**Fermi velocity of Cu (fcc) as a function of pressure**

The question addressed here is at which pressure the Fermi velocity of Cu (fcc) comes to 11.23 ×10⁵ m/s, allowing a deviation of 0.01 ×10⁵ m/s. Calculations with LDA, run in Elk, are used to answer it. The crystal structures used here had already been relaxed with PBEsol before these calculations were run. Calculations in this data set can be run only at 0, 4, 8 and 16 GPa, and no intermediate settings are available.

At 0 GPa, the starting point, the calculation yields 10.99 ×10⁵ m/s.

The search began at one end of the settings, where the result turned out too low. Only one direction was left open after that, and the following run, at 4 GPa, gave 11.06 ×10⁵ m/s.

A straight line through the last two runs reaches the target at about 13.7 GPa. The nearest available setting is 16 GPa, and the run there gives 11.24 ×10⁵ m/s.

With this the search was complete, since the result is within the tolerance.